Here we search for the biaxial strain in the plane normal to [001] that gives BaPtSb (P-6m2) a shortest interatomic distance of 2.687 Å, with a tolerance of 0.003 Å, by running r2SCAN+rVV10 calculations in the unnamed plane-wave code. Runs are available at 0, +0.79, +0.97, +1.68 and +2.18 % and at no other settings.

Our starting point is 0 %, which gives 2.631 Å. Our current value is too low. Because stretching a crystal usually moves its atoms apart, the next run uses +0.97 %, and the result is 2.657 Å. The straight line through our last two points crosses the target near +2.09 %. Running at +2.18 %, the closest setting, gives 2.689 Å. That result is close enough to 2.687 Å, and we can stop.

The table below lists every run described above, in the order in which it was made.

```
strain (%)  shortest distance (Å)
0                           2.631
0.97                        2.657
2.18                        2.689
```